## Selecting one of the crystals that contain germanium by its band gap

Which of 14 crystals that contain germanium has a band gap of 2.5 eV, within 0.1 eV? To answer this, I calculated the band gap of one candidate after another with PBEsol in ABINIT.

The volume per atom of each candidate is known from earlier calculations and is listed below.

\begin{tabular}{lrr}
\hline
candidate & structure & volume per atom (Å³) \\
\hline
Li4Ti2SiGeO10 & P-4m2 & 10.37 \\
AlGePbH & P3m1 & 18.35 \\
Si2GeSn & Pmm2 & 23.90 \\
Ti2GeC & P6\_3/mmc & 13.01 \\
SiGeO4 & P2\_1/c & 8.58 \\
ZrHfGe2O8 & P2 & 12.20 \\
CdGeP2 & I-42d & 22.16 \\
Be2Ge & antifluorite & 12.63 \\
K2GePbO4 & C2 & 17.53 \\
SiGePbC & R3m & 17.82 \\
ZrGeO4 & P-42\_1m & 11.03 \\
Mg2GeSnO6 & R3 & 10.39 \\
Li2GeC & P6\_3/mmc & 12.54 \\
Ti2SiGeO8 & Imm2 & 9.46 \\
\hline
\end{tabular}

I picked the next candidate using a trend seen in earlier results for crystals that contain germanium, where those with a larger volume per atom mostly have a smaller band gap.

1. The first candidate is SiGeO4, whose band gap comes out as 3.0 eV.
2. Because this is too high, I picked Li4Ti2SiGeO10 next, with a larger volume per atom (10.37 Å³). The calculation yields 3.5 eV.
3. Against the rule of thumb, Li4Ti2SiGeO10 moved the result away from the target. The volume per atom evidently does not determine the outcome alone, and the search continued. To bring the result down, I turned to Be2Ge, which has a larger volume per atom of 12.63 Å³. Its result is 0.0 eV.
4. From a linear estimate based on the last two results, the target corresponds to a volume per atom near 11.02 Å³. The closest remaining candidate is ZrGeO4, with 11.03 Å³. Its result is 2.5 eV.

With this result, the crystal meets the target value 2.5 eV, and no further candidates were needed.